Which of 8 crystals that contain palladium has a band gap of 2.41 eV within 0.10 eV? To answer this, the band gap was calculated candidate by candidate using GLLB-SC in GPAW. Prior to these calculations, the crystal structures were relaxed with r2SCAN. Known values of the mean atomic mass for the candidates are as follows.

\begin{tabular}{lrr}
\hline
candidate & structure & mean atomic mass (u) \\
\hline
Rb2PdC2 & P-3m1 & 60.3 \\
Na2PdC2 & P-3m1 & 35.3 \\
ZrTiPd2Sn2 & P-4m2 & 98.2 \\
Sr2PdO3 & Immm & 54.9 \\
ZrPdSn & half-Heusler & 105.5 \\
CsRbPdIBr5 & Imm2 & 94.6 \\
K2PdCl4 & P4/mmm & 46.6 \\
TiPdSn & half-Heusler & 91.0 \\
\hline
\end{tabular}

Within crystals that contain palladium, earlier results link a higher mean atomic mass to a smaller band gap in most cases. The candidates were chosen on this basis.

Starting with TiPdSn, the band gap comes out as 0.55 eV.

The result is too low. The next candidate, Sr2PdO3, has a lower mean atomic mass (54.9 u) and gives 1.00 eV.

Since the value falls short of the target, Na2PdC2 was taken next because of its lower mean atomic mass of 35.3 u. The result is 2.41 eV.

The result matches the target of 2.41 eV within the tolerance, so this is the crystal sought.